Finding a crystal with a chosen change in volume per atom among point defects in crystals that contain oxygen

Which of 9 point defects in crystals that contain oxygen has a change in volume per atom of -1.64 %, within 0.30 %? We calculate the change in volume per atom for one candidate at a time, using PBEsol in the unnamed plane-wave code. Earlier calculations give the distance to the site's neighbours of each candidate. The table below lists these values.

| candidate | crystal structure | defect | mean distance to neighbours (Å) |
|---|---|---|---|
| MgTa2O6 | P4_2/mnm | Sn-doped, cell of 36 atoms | 2.06 |
| CaMoO4 | I4_1/a | P-doped, cell of 24 atoms | 2.22 |
| Y2Si2O7 | C2/m | B-doped, cell of 33 atoms | 1.49 |
| InCuO2 | C2/m | Zn-doped, +0.75% biaxial strain in the (11-20) plane, cell of 36 atoms | 1.82 |
| MgWO4 | P2/c | S-doped, cell of 24 atoms | 2.17 |
| CaV2O6 | C2/m | Nb-doped, cell of 27 atoms | 1.93 |
| K3TaO8 | I-42m | Ti-doped, cell of 48 atoms | 1.99 |
| YScAlInO6 | R3 | Zn-doped, cell of 40 atoms | 2.06 |
| SiGe3O8 | C2 | Al-doped, cell of 24 atoms | 1.75 |

Among point defects in crystals that contain oxygen, a larger distance to the site's neighbours has mostly gone with a larger change in volume per atom in earlier results. This helps us decide which candidate to try.

1. The search opens with Nb-doped CaV2O6, whose change in volume per atom turns out to be 2.46 %.
2. That is too high, so next we pick a crystal with a smaller distance to the site's neighbours: Al-doped SiGe3O8, at 1.75 Å. It gives 2.70 %.
3. With Al-doped SiGe3O8 we moved away from the target, not toward it. The distance to the site's neighbours is a guide, not a rule, so the search continues. We are above the target, so the next crystal should have a smaller distance to the site's neighbours. B-doped Y2Si2O7 fits, with 1.49 Å, and gives -1.74 %.

The result lies within the tolerance, so we have found the crystal we wanted after three runs.